# BaTiO3 (cubic perovskite): finding the pressure that gives the wanted band gap

Goal for BaTiO3 (cubic perovskite): find the pressure that gives a band gap of 2.29 eV, to within 0.01 eV. Runs are done in GPAW 26.7.0 at the r2SCAN level. Calculations are limited to 0, 4, 8, 12 and 16 GPa.

Run 1, at 8 GPa, yields 2.24 eV.

The value is below the target. To learn the direction, 4 GPa is tried next and gives 2.19 eV.

The last two runs, joined by a straight line, put the target near 12.0 GPa. Next is 12 GPa, the nearest available, with 2.28 eV.

Target reached, and the search ends after three runs.